Using PBEsol in GPAW, we look for a crystal with an effective hole mass of 1.4 mₑ, within 0.1 mₑ, among 12 crystals that contain lutetium. The candidates are calculated one by one.

For each candidate, the band gap is known from earlier calculations, as shown in the table.

| candidate | band gap (eV) |
|---|---|
| LuNbO4 (I4_1/amd) | 3.96 |
| LuScO3 (R-3c) | 2.94 |
| LuAgSe2 (P2_12_12_1) | 0.99 |
| LaLu4Sc3S12 (Pm) | 1.51 |
| LuPO4 (I4_1/amd) | 5.99 |
| LaLuAl2O6 (P-3m1) | 3.20 |
| LiLu4AlSe8 (F-43m) | 0.53 |
| LuV2BiO8 (I-4) | 2.24 |
| LuScAl2S6 (P2_1/c) | 0.79 |
| LaLuAl2O6 (Imm2) | 4.36 |
| LuScC3N6 (Cm) | 1.93 |
| CsLuScAsC (P4_2mc) | 0.52 |

Earlier results tell us something useful here: among crystals that contain lutetium, the effective hole mass is mostly larger when the band gap is larger. The choice of candidates follows this trend.

1. First we calculate LuScC3N6 and obtain 1.2 mₑ.
2. Since we are below the target, we move to a larger band gap and try LuV2BiO8, with a band gap of 2.24 eV. This gives 1.4 mₑ.

This is within the tolerance, so this crystal is the one we were looking for.